The aim is to find the share of N replaced by P at which the volume per atom of AlBN2 (P3m1) reaches 11.414 Å³, within 0.400 Å³. This is determined by calculations with PBE in VASP. Calculations are available only at the following settings: 0, 25, 50, 75 and 100 %.

The first run, at 25 %, gives 9.979 Å³. This is below the target, and a single run does not show which way to go, so a second run is made at 50 %. It gives 11.623 Å³. The deviation from the target is within the tolerance. The search therefore ends. By interpolation between the runs, the value 11.414 Å³ corresponds to about 46.8 %.